Finding the biaxial strain in the (0001) plane that gives ScInCu2O4 (P-3m1) a desired minimum direct gap

The question here is at which biaxial strain in the (0001) plane the minimum direct gap of ScInCu2O4 (P-3m1) reaches 2.283 eV, within 0.008 eV. Calculations with G0W0@PBE in VASP 6.6.1 are used to answer it. These calculations start from structures previously relaxed with PBEsol. Calculations are available only at the following settings: -1, 0, +1 and +2 %.

The search opens with a run at 0 %, which gives 2.237 eV.

The value is too low, and the direction to move is not yet known, so a second run follows at +1 %. It yields 2.188 eV.

The last two runs, joined by a straight line, suggest about −0.9 %. We therefore try −1 %, the nearest available setting, which gives 2.279 eV.

With that, the target is met within the tolerance, and the search ends.